Which of 12 crystals that contain sulfur has a basal-plane lattice thermal conductivity at 300 K of 7.00 W/(m K), within 0.80 W/(m K)? We calculate the basal-plane lattice thermal conductivity at 300 K with PET-OMat-S+D3(BJ) in UPET, one candidate at a time. The table lists the transverse speed of sound for each candidate. These values come from earlier calculations.

| candidate | structure | transverse speed of sound (km/s) |
|---|---|---|
| Zn2BeS3 | R3m | 3.245 |
| Zn2TeS | P3m1 | 2.103 |
| LiGeBS4 | I-4 | 2.869 |
| Zn3TeS2 | P3m1 | 2.374 |
| Zn3BeSeS3 | R3m | 2.976 |
| Zn3CdSeS3 | R3m | 2.393 |
| Zn2HgS3 | R3m | 2.175 |
| Zn3HgSeS3 | R3m | 2.161 |
| CuInS2 | P-4m2 | 2.237 |
| CdS | wurtzite | 1.825 |
| ZnAgPS4 | I-4 | 1.952 |
| Zn2BeS3 | P3m1 | 3.231 |

Earlier results for crystals that contain sulfur show that a higher transverse speed of sound mostly goes with a higher basal-plane lattice thermal conductivity at 300 K. This guides the choice.

We start with CuInS2. The result is 10.51 W/(m K). This is too high. So the next crystal should have a lower transverse speed of sound. We take ZnAgPS4, with transverse speed of sound 1.952 km/s. It gives 1.78 W/(m K). A straight line through the last two results puts the target at a transverse speed of sound of about 2.122 km/s. Of the remaining candidates, Zn2TeS comes nearest (2.103 km/s). It gives 7.78 W/(m K). So the search ends with this crystal, close enough to 7.00 W/(m K).